### Finding the strain along [001] under uniaxial stress that gives YBi2ClO4 (P4/mmm) a chosen volume per atom

The goal here is to find the strain along [001] under uniaxial stress at which YBi2ClO4 (P4/mmm) has a volume per atom of 17.339 Å³, within 0.020 Å³. We answer this with PBE, using VASP. You may choose only among 0, +0.75, +1.5 and +2.25 %, since no other settings can be run.

A first calculation at 0 % yields 17.231 Å³.

To correct a value that is too low, we use the fact that stretching a crystal usually gives it more volume. This leads to +0.75 %, and the run gives 17.335 Å³. This is within the tolerance, so the search ends after two runs.